Which of 14 crystals that contain nitrogen had a minimum direct gap of 1.284 eV, to within 0.100 eV, was determined by calculating one candidate at a time with PBE+D3(BJ) in SIESTA 5.4.2. The crystal structures had been relaxed beforehand with PBEsol.

Each candidate was listed with its mean atomic mass, which was known beforehand.

```
candidate,structure,mean atomic mass (u)
SiGeSnN4,Pm,39.4
Si3Ge3N8,C2,29.6
Ga3AlN4,Pm,36.5
Si3N4,I-43d,20.0
Si5GeN8,Pm,23.2
Si3N4,Fd-3m,20.0
MgGa2GeN4,I-4,36.6
GaInN2,P3m1,53.1
SiGeSnN4,P2_1/m,39.4
GaN,R-3m,41.9
Ga3InN4,P3m1,47.5
GaAl3N4,P3m1,25.8
Al2GaIn2N5,R3m,42.3
Ga3AlN4,P3m1,36.5
```

The choice of candidates followed earlier results for crystals that contain nitrogen, in which a higher mean atomic mass mostly came with a smaller minimum direct gap.

First, Si3N4 (I-43d) was calculated, giving 4.162 eV.

Since the value was above the target, the search moved to a higher mean atomic mass with Al2GaIn2N5, at 42.3 u, which gave 0.879 eV.

The result fell short of the target, and SiGeSnN4 (Pm), whose mean atomic mass was 39.4 u, was chosen for its lower mean atomic mass. It gave 1.809 eV.

A straight line through the last two results put the target at a mean atomic mass of about 41.0 u. Of the remaining candidates, GaN (41.9 u) came nearest and gave 1.261 eV.

This crystal was the one sought, and no further candidates were examined.